Using the strain along [001] under uniaxial stress to reach a target volume per atom for WMo2 (Fmmm)

The task: find the strain along [001] under uniaxial stress at which WMo2 (Fmmm) has a volume per atom of 15.72 Å³, give or take 0.01 Å³. Calculations with PBEsol, run in Quantum ESPRESSO 7.5, will answer it. In this tutorial, the only settings we can run are 0, +1.5, +3 and +4.5 %.

As a first run, we take 0 %. This gives 15.43 Å³. So far the value is too low. Since stretching a crystal usually gives it more volume, the next setting should lie on the side this points to, so we try +1.5 %. It gives 15.52 Å³. Next, we draw a straight line through the last two points. It meets the target near +4.8 %, so we run at +4.5 %, the closest setting, and get 15.72 Å³. Here the result matches the target of 15.72 Å³ within the tolerance, and the search ends.